Finding the strain along [11-20] under uniaxial stress that gives MgCd2AsP (P3m1) a chosen volume per atom

The task is to find the strain along [11-20] under uniaxial stress at which MgCd2AsP (P3m1) has a volume per atom of 20.94 Å³, within 0.01 Å³. The calculations are carried out with PBEsol in VASP. Calculations can only be run at the following settings: 0, +1.2, +2.4 and +3.6 %.

Starting at +3.6 %, we obtain 21.18 Å³. At this stage the value is too high. We know that stretching a crystal usually gives it more volume, so we move to +2.4 % and obtain 21.11 Å³. A straight line through the last two runs reaches the target at about -0.5 %. The nearest available setting is 0 %, which gives 20.94 Å³. This is within the tolerance, so the search stops here.